### Finding a crystal with a set linear thermal expansion coefficient at 300 K among crystals that contain caesium

I have 11 crystals that contain caesium to choose from, and I want one with a linear thermal expansion coefficient at 300 K of 14 ×10⁻⁶/K within 1 ×10⁻⁶/K. I compute the linear thermal expansion coefficient at 300 K for one candidate at a time, with PBEsol in Quantum ESPRESSO 7.5.

Earlier calculations already provide the Debye temperature of each candidate. I list these values here.

| candidate | structure | elastic Debye temperature (K) |
|---|---|---|
| CsYTe2 | R-3m | 179.02 |
| CsF | rock salt | 166.94 |
| CsCaF3 | cubic perovskite | 331.78 |
| CsBr | CsCl type | 140.85 |
| CsI | CsCl type | 119.54 |
| CsCdCl3 | cubic perovskite | 215.27 |
| CsLaS2 | R-3m | 232.80 |
| CsRb2I3 | P-3m1 | 124.19 |
| CsRbCl2 | P4/mmm | 150.62 |
| CsRb3Br4 | Pm-3m | 130.24 |
| Cs2RbCl3 | P-3m1 | 170.24 |

Among crystals that contain caesium, earlier results show that a higher Debye temperature mostly goes with a smaller linear thermal expansion coefficient at 300 K. I let this guide which candidate to try.

1. The first candidate is CsRbCl2, with a linear thermal expansion coefficient at 300 K of 39 ×10⁻⁶/K.
2. Above target, so the next candidate is CsLaS2, with a higher Debye temperature of 232.80 K. It gives 14 ×10⁻⁶/K.

I therefore ended the search here, since this is the crystal I set out to find.